### Locating a crystal with a given density among crystals of space group R3 that contain nitrogen

Here, 13 crystals of space group R3 that contain nitrogen are candidates. One of them should have a density of 7.35 g/cm³, within 0.20 g/cm³. The candidates are calculated one by one with PBEsol, using VASP. Known values of mean atomic mass are given for all candidates in the following table.

```
candidate,mean atomic mass (u)
SiBPN4,17.99
ScIn5N6,58.59
Sc3GaIn2N6,43.19
ScAl5N6,21.99
Ga2InN3,49.38
Zr3Hf3C2N2,86.12
ScGa5N6,39.80
In8AsN7,68.22
Ga5InN6,45.62
In5BN6,55.75
Ge4P5N3,40.62
Ga2BN3,32.05
AlIn5N6,57.09
```

Earlier results for crystals of space group R3 that contain nitrogen show that those with a higher mean atomic mass mostly have a higher density. This is used to guide the choice. The search begins with Sc3GaIn2N6. It gives 5.12 g/cm³. The result is too low. A higher mean atomic mass is therefore sought. ScIn5N6 is chosen (58.59 u), and it gives 6.37 g/cm³. From a straight line through the last two results, about 70.66 u is expected for the mean atomic mass. In8AsN7 is nearest among those left, with 68.22 u. It gives 7.31 g/cm³. The target of 7.35 g/cm³ is met by this crystal. The search stops here.